NaCl (rock salt): the pressure required for a given mean nearest-neighbour distance

The pressure at which the mean nearest-neighbour distance of NaCl (rock salt) reaches 2.70 Å, within 0.01 Å, was determined by calculations with PET-MAD-S 1.6 in UPET. Only 0, 2, 4, 6 and 8 GPa are available as settings for these runs.

A value of 2.74 Å was obtained from the first run, at 2 GPa. It is known that pressure usually brings the atoms closer together. With the current value too high, the search was therefore moved to 6 GPa, where 2.66 Å was found. From a straight line through the last two runs, the target is expected at about 4.0 GPa. The closest available setting is 4 GPa, and it gave 2.70 Å. The tolerance is met by this value, so the search was concluded.